## Mean nearest-neighbour distance of Ti2Cr2AlN3 (P6_3mc) as a function of biaxial strain in the (0001) plane

The search determines the biaxial strain in the (0001) plane at which the mean nearest-neighbour distance of Ti2Cr2AlN3 (P6_3mc) reaches 2.132 Å to within 0.002 Å, using PBE calculations in VASP 6.6.1. Values exist only at -4.5, -3, -1.5 and 0 %, with no intermediate settings.

A first calculation at −4.5 % yields 2.098 Å. It is known that stretching a crystal usually moves its atoms apart. As the value obtained so far is too low, −1.5 % is chosen next and yields 2.121 Å.

A straight line through the last two runs reaches the target at about −0.1 %, and the nearest available setting, 0 %, gives 2.133 Å. This is within the tolerance of the target, and the search ends.